**Tuning the change in volume per atom of Rb2WCl6 (Fm-3m) through the pressure**

Using PBE in VASP 6.6.1, we determine the pressure at which Rb2WCl6 (Fm-3m) attains a change in volume per atom of −9.48 %, to within 0.40 %. We compute this quantity only at 0.5, 1, 1.5 and 2 GPa.

The first run, at 1 GPa, gives −6.94 %.
A second run at 2 GPa gives −11.47 %. It is needed because the first value is too high and one run does not show which way to move.
Drawing a straight line through the two latest results places the target at about 1.56 GPa. At the nearest setting, 1.5 GPa, we find −9.40 %.
This run satisfies the tolerance and completes the search.